I wanted to find the biaxial strain in the (001) plane at which AlB3As4 (P-43m) has a volume per atom of 15.32 Å³ (tolerance 0.03 Å³), so I ran MACE with MACE-MPA-0 at several settings. Runs are possible only at -4.5, -3, -1.5 and 0 %.

I started at 0 % and got 15.97 Å³.
The value so far was too high. Since stretching a crystal usually gives it more volume, I knew which side to go to, and the next run at -1.5 % gave 15.76 Å³.
A linear estimate from the two latest runs gives about -4.6 %. The nearest available setting is -4.5 %, and there the result was 15.33 Å³.
That falls within the tolerance, so I did not need further runs. It took three runs in all.

Listed in the order I made them, these are all the runs mentioned above.

| strain (%) | volume per atom (Å³) |
|---|---|
| 0 | 15.97 |
| -1.5 | 15.76 |
| -4.5 | 15.33 |